Which of these 10 crystals of space group R32 has a formation energy of −1.178 eV/atom, to within 0.100 eV/atom? We work through them one at a time with PBE in VASP.

From earlier calculations we already know the mean nearest-neighbour distance of every candidate. Here they are:

| candidate | mean nearest-neighbour distance (Å) |
|---|---|
| BaSc2ZrO6 | 2.08 |
| Ba3Al3SiGe2 | 2.87 |
| YInO3 | 2.20 |
| Ag3SI | 2.64 |
| CaSc2ZrO6 | 2.04 |
| CaSc2HfO6 | 2.04 |
| BaSc2HfO6 | 2.07 |
| Ta2NbN3 | 2.23 |
| BaGeO3 | 2.10 |
| SrSc2HfO6 | 2.05 |

Among crystals of space group R32, a larger mean nearest-neighbour distance mostly goes with a higher formation energy, according to earlier results. This tells us where to look first.

We begin with BaSc2HfO6 and obtain −3.173 eV/atom. The result is below the target. We move to a larger mean nearest-neighbour distance and pick Ta2NbN3 (2.23 Å), which gives −1.162 eV/atom. That is within the tolerance, so this is the crystal we were looking for.